For NbN (WC type), the aim is to locate the strain along [1-100] under uniaxial stress at which the maximum zone-centre phonon frequency without LO shift equals 543 cm⁻¹ within 1 cm⁻¹. The runs below were done with PBEsol in Quantum ESPRESSO. Calculations for this entry are available only at 0, +1, +2 and +3 %.

The search begins at 0 %, where the result is 547 cm⁻¹.

Too high at the extreme setting, so the next run moves inward. At +1 % the result is 543 cm⁻¹.

The value is close enough to the target of 543 cm⁻¹, which ends the search after two runs.